The strain along [111] under uniaxial stress is sought at which the uniaxial stress of BeSe (zinc blende) reaches 1.33 GPa, within 0.20 GPa. This is answered by calculations with r2SCAN in VASP 6.6.1. Available settings: -1.5, -0.75, +0.75 and +1.5 %. No other settings can be run.

The search is started at −1.5 %. The result is −2.50 GPa.

The present value is too low. The side to search is set by a known relation: more stretching needs more tensile stress. Accordingly +0.75 % is used. It yields 1.20 GPa. This meets the target: 1.20 GPa at +0.75 %. The total is two runs.